Finding the biaxial strain in the (001) plane that gives ZrHfMo2Si2 (Pmc2_1) the wanted density

The aim is to locate the biaxial strain in the (001) plane for which ZrHfMo2Si2 (Pmc2_1) has a density of 8.531 g/cm³, accurate to 0.020 g/cm³, and VASP calculations at the r2SCAN level serve this purpose. Because runs can be performed only at -1.6, -0.8, 0, +0.8 and +1.6 %, the discussion that follows is confined to these settings.

The search begins at 0 %, where the result is 8.607 g/cm³. The result so far was too high, and since stretching a crystal usually lowers its density, the next run used +0.8 %, which gave 8.526 g/cm³. The result is therefore close enough to the target, and the search concluded after two runs. Between the calculated settings, exactly 8.531 g/cm³ would correspond to roughly +0.751 %.